The goal is to find the biaxial strain in the (0001) plane that gives AlW3C2 (P6_3/mmc) a volume per atom of 12.34 Å³, within 0.01 Å³. Calculations with MACE-MPA-0 in MACE are used for this. We were limited to runs at 0, +0.75, +1.5 and +2.25 %.

The first calculation is at 0 %. The result is 12.25 Å³. So far the result is too low. Since stretching a crystal usually gives it more volume, the next setting should be +1.5 %. The run with +1.5 % gives 12.43 Å³. A linear estimate from the last two runs puts the target near +0.75 %. The closest setting I can use is +0.75 %. The result there is 12.34 Å³. This is within the tolerance. The search is complete.